Sought is the biaxial strain in its plane that brings the minimum direct gap of MoO3 (single layer) to 2.7 eV, to within 0.1 eV, as calculated with PBE in GPAW 26.7.0. All structures come from an earlier relaxation with PBEsol, a different method. Only the following settings are available: -1.2, 0, +1.2 and +2.4 %.

Starting at 0 %, the result is 2.3 eV.

Too low so far. A second run at +2.4 %, needed to see the direction, gives 2.7 eV. Here the result meets the target of 2.7 eV within the tolerance, and the search is finished.